Here the question is at which biaxial strain in the (100) plane the density of PbZrO3 (Amm2) comes to 8.038 g/cm³ (within 0.030 g/cm³). Calculations with PET-MAD-S 1.6 in UPET provide the answer. Runs are available at -3, -1.5, 0, +1.5 and +3 % and at no other settings.

At 0 %, the starting point, the result is 7.859 g/cm³.

The value so far is too low. Since stretching a crystal usually lowers its density, the next run moved to -3 %, which gave 8.186 g/cm³.

A straight line through the last two runs reaches the target at about -1.6 %. The nearest available setting is -1.5 %, which gives 8.018 g/cm³.

This is close enough to 8.038 g/cm³ to satisfy the tolerance, and the search stops at this point.